A search among crystals of 5 elements for a given band gap

This search looks among 12 crystals of 5 elements for one with a band gap of 1.26 eV, within 0.20 eV. Candidates are calculated one by one with r2SCAN in the unnamed code.

We start from known values of the formation energy. Earlier calculations give them for all candidates, as listed below.

\begin{tabular}{lrr}
\hline
candidate & structure & formation energy (eV/atom) \\
\hline
Al4Ga4Si3GeO20 & P1 & -2.694 \\
Ga4Cu2P2SeS3 & C2 & -0.620 \\
Li3AlGa2Se3S3 & Cm & -1.056 \\
ZnAu2GeTe2Se2 & P1 & -0.221 \\
ZnCd2Hg3Te3S3 & Cm & -0.401 \\
ScAlIn4As2N4 & P3m1 & -0.312 \\
Ti2V2Si4As3P & I4mm & -0.561 \\
Ti3Cu2P6TeO24 & R3 & -2.319 \\
BaSrHfPbO6 & F-43m & -2.752 \\
KSrLaTeO6 & F-43m & -2.182 \\
ZrTaWMoSi8 & P2 & -0.349 \\
LuSc3Al2Ga2O12 & R3 & -3.224 \\
\hline
\end{tabular}

Among crystals of 5 elements, a higher formation energy mostly goes with a smaller band gap. This follows from earlier results and guides the search. We start with ZnCd2Hg3Te3S3, which gives 0.00 eV. The result is below the target. The next choice is Li3AlGa2Se3S3, with a lower formation energy of -1.056 eV/atom. It gives 1.21 eV. This crystal meets the target. The search took two runs.